**Finding the biaxial strain in the (001) plane that gives W3O8 (Cmmm) the wanted volume per atom**

The task is to find out at which biaxial strain in the (001) plane the volume per atom of W3O8 (Cmmm) equals 11.606 Å³, within 0.030 Å³, using calculations with PBE in GPAW. Only the settings -1.5, -0.75, 0, +0.75 and +1.5 % can be used for the runs, so we have to pick from this list.

We start at -0.75 % and get 11.500 Å³.

So far the value is too low. Here some physics helps: stretching a crystal usually gives it more volume. Following that, we try 0 % and get 11.668 Å³. No setting hits the target of 11.606 Å³. It falls between the results for -0.75 % and 0 %, which sit next to each other, yet both miss by more than the tolerance. The nearest result comes from 0 %: 11.668 Å³. Drawing a straight line between the two gives an estimate of about -0.28 %.